Setting the volume per atom of TiO2 (rutile) through the biaxial strain in the plane normal to [001]

This section finds the biaxial strain in the plane normal to [001] that gives TiO2 (rutile) a volume per atom of 10.77 Å³. The tolerance is 0.02 Å³. PBEsol calculations in the unnamed plane-wave code are used. The available settings are 0, +0.6, +1.2 and +3 %. No other settings can be run.

The first run, at 0 %, gives 10.33 Å³. So far the value is too low. We know that stretching a crystal usually gives it more volume. The search therefore moves to +0.6 % and obtains 10.41 Å³. Drawing a straight line through the last two results gives about +3.30 %. At +3 %, the nearest setting, the result is 10.77 Å³. That is close enough to 10.77 Å³. No further runs are needed.

Runs, in the order they were made:

```
strain (%)  volume per atom (Å³)
0                          10.33
0.6                        10.41
3                          10.77
```